Our goal is to find, among 14 crystals of space group I4mm, a crystal with a Young's modulus of 314 GPa, to within 10 GPa. The Young's modulus is calculated with MACE-MPA-0 in MACE, one candidate at a time.

Here is the volume per atom for each candidate, known from earlier calculations:

```
candidate  volume per atom (Å³)
VCoCu                      12.0
ZrTi3TaN5                  10.5
NiCu3Ru                    12.2
NaLi2CuO2                  12.1
HfTiMoN3                   10.7
GdAl3Ni                    18.2
FeCoPt                     13.1
CoNiCu                     11.3
Ca4BiSbO                   26.9
Ca4BiPO                    25.1
ZrTi3NbN5                  10.5
Ca4BiAsO                   25.5
LaSmCuO4                   14.0
AlCuAg                     14.7
```

To choose the next candidate, we lean on earlier results for crystals of space group I4mm, which show that those with a larger volume per atom mostly have a lower Young's modulus.

Starting with FeCoPt, the Young's modulus is 218 GPa. As the result falls short of the target, ZrTi3TaN5, with a smaller volume per atom of 10.5 Å³, is calculated next and gives 315 GPa. This is the one, so we stop the search here.